## Tuning the density of Ga4TeSeS2 (P3m1) through the strain along [1-100] under uniaxial stress

Using optB88-vdW in SIESTA, we look for the strain along [1-100] under uniaxial stress that brings the density of Ga4TeSeS2 (P3m1) to 4.54 g/cm³, within 0.01 g/cm³. What we have to work with is a fixed set of settings, namely -2, -1, 0, +1 and +2 %.

First we try −1 %. That gives 4.52 g/cm³. What we have so far is too low. Physics helps here: stretching a crystal usually lowers its density. Following that, the next setting is −2 %, and it gives 4.54 g/cm³. That result is within the tolerance, and the search ends.